**Biaxial strain in the (001) plane and the minimum direct gap of GeBr4 (P-43m): locating a target value**

The task is to find the biaxial strain in the (001) plane at which GeBr4 (P-43m) has a minimum direct gap of 2.90 eV. A deviation of 0.01 eV is allowed. Each run is a calculation with r2SCAN+D3(BJ), done in VASP. The runs can be done at 0, +1.5, +3 and +4.5 %. No other settings are possible.

First, a run at 0 %. This gives 2.78 eV.

The first run used a setting at one end of the range, and its value is too low. Only settings on one side remain. The next run uses +3 %. It gives 2.90 eV. This value is close enough to the target of 2.90 eV. The search stops here.